### Pressure needed for a given maximum zone-centre phonon frequency without LO shift in MoB2 (P6/mmm)

At what pressure does the maximum zone-centre phonon frequency without LO shift of MoB2 (P6/mmm) come to 879.6 cm⁻¹, within a tolerance of 3.0 cm⁻¹? Calculations with PET-MAD-S 1.6 in UPET are used to find out. For this question the available runs cover 0, 4, 8, 12 and 16 GPa only.

Starting at 0 GPa, the calculation gives 843.4 cm⁻¹. The opening run sat at the end of the available range and fell short of the target. Only one direction is left to try, so 8 GPa follows, with a result of 881.2 cm⁻¹. This meets the target of 879.6 cm⁻¹ within the tolerance, and the search is complete.